**Search over strain along [1-100] under uniaxial stress for a chosen volume per atom of ZrMoN2 (P-3m1)**

The volume per atom of ZrMoN2 (P-3m1) depends on the strain along [1-100] under uniaxial stress. The aim is a value of 11.126 Å³, within 0.010 Å³. The runs use PBE in VASP 6.6.1. Calculations are available only at -2, -1, 0, +1 and +2 %.

The starting point is 0 %. There the value is 11.182 Å³. A result that is too high calls for a change of setting. The change is chosen because stretching a crystal usually gives it more volume. −1 % is taken next. It yields 11.123 Å³. This value is close enough to the target. The search is complete.